Search over share of Te replaced by S for a target onset of strong absorption in SiSbTe3 (R-3)

For SiSbTe3 (R-3), the goal is an onset of strong absorption of 1.698 eV within 0.030 eV, and the share of Te replaced by S that gives it is sought through rev-vdW-DF2 calculations in VASP. Runs are possible at 0, 33.3, 50, 83.3 and 100 % only, so the answer has to be one of these settings.

The search begins at 33.3 %, with a result of 1.380 eV. A second run at 0 % is needed, because the value is too low and one point alone does not show the direction. It gives 1.201 eV.

The last two runs, joined by a straight line, point to about 92 %. The run is made at 100 %, the nearest available setting, with a result of 1.900 eV. A straight line through the last two runs reaches the target at about 71 %. The nearest available setting is 83.3 %, which gives 1.686 eV. This is within the tolerance, and the search ends after four runs.